Which of the 9 crystals of space group C2/m that contain boron has a volume per atom of 13.2 Å³, within 0.4 Å³? To answer this, candidates were calculated one after another with PBE in VASP.

The candidates and their known mean atomic masses are listed in the table below.

| candidate | mean atomic mass (u) |
|---|---|
| Ca3FeSi2B | 35 |
| Mg2MnB6 | 19 |
| Tm2Cr5Be2B2 | 58 |
| AlBAs2 | 47 |
| Mn11W6B5 | 80 |
| FeMoB8 | 24 |
| Nd2Fe13Co4B2 | 61 |
| ScB2N3 | 18 |
| Mn4AlGaB4 | 36 |

Among crystals of space group C2/m that contain boron, earlier results show that a higher mean atomic mass generally goes with a larger volume per atom. This trend guided the choice of candidates.

ScB2N3 was calculated first, with a volume per atom of 9.1 Å³. With the result below the target, the search moved to Mn4AlGaB4, whose mean atomic mass is higher at 36 u, and obtained 9.2 Å³. The result lies below the target. The next candidate, Tm2Cr5Be2B2, has a higher mean atomic mass (58 u) and gave 13.3 Å³. As the value lies within the tolerance, this is the crystal sought, found after three runs.